# Finding the biaxial strain in the (0001) plane that gives InAlSb2 (P3m1) the volume per atom I want

The question is at which biaxial strain in the (0001) plane the volume per atom of InAlSb2 (P3m1) reaches 33.771 Å³, within 0.090 Å³, and PBE calculations in VASP are used to find it. We can run the calculation at -1.2, 0, +1.2 and +2.4 % and at no other setting.

At +2.4 %, the first result is 34.445 Å³.

The value so far is too high, and since stretching a crystal usually gives it more volume, the next setting to try is +1.2 %, which gives 33.816 Å³. That meets the target within the tolerance, so we can stop here.